Goal for BaSe (rock salt): find the pressure at which its mean nearest-neighbour distance reaches 3.21 Å, within 0.01 Å. We calculate this with PBEsol in Quantum ESPRESSO 7.5. The available settings are limited to 0, 1.5, 3 and 6 GPa, and the answer must be sought among these.

Run 1 at 0 GPa gives 3.28 Å. The value so far is too high. Since pressure usually brings the atoms closer together, the next run uses 1.5 GPa, which gives 3.24 Å. Going by a linear estimate, about 2.6 GPa. The nearest setting is 3 GPa, giving 3.21 Å. Close enough to 3.21 Å, so we're done.